# Searching films with (010) faces that contain carbon for a target electron affinity

We search 12 films with (010) faces that contain carbon for one with an electron affinity of 4.72 eV, within 0.10 eV, and calculate each candidate in turn with PBEsol in Quantum ESPRESSO 7.5.

The table below lists the band gap of each candidate from earlier calculations.

| candidate | crystal structure | film | band gap (eV) |
|---|---|---|---|
| Si3Ge3SnC(010) | Cm | 7.7 Å | 0.000 |
| Si3Ge4C(010) | Cm | 9.4 Å | 0.194 |
| BaCSNCl(010) | P2_1/m | 11.4 Å | 3.897 |
| CaC2(010) | C2/c | 4.1 Å | 3.296 |
| LaCO(010) | C2/m | 7.9 Å | 2.711 |
| Mg3NiC4(010) | Immm | 8.6 Å | 0.264 |
| CaMgC2N4(010) | C2/m | 5.2 Å | 2.730 |
| Si4GeC(010) | Imm2 | 3.6 Å | 0.176 |
| LiHC2O2(010) | P-1 | 9.4 Å | 2.951 |
| Si2GeC(010) | Cm | 3.4 Å | 0.830 |
| LiC(010) | Immm | 9.6 Å | 2.809 |
| KLaC2O6(010) | Cm | 5.2 Å | 4.197 |

Among films with (010) faces that contain carbon, a larger band gap mostly goes with a smaller electron affinity, according to earlier results. This guides which candidate we try. We start with LaCO(010), which gives 1.83 eV. The value falls short, and Si3Ge3SnC(010) (band gap 0.000 eV, which is smaller) comes next, giving 4.73 eV. This crystal meets the target of 4.72 eV, so the search ends after two runs.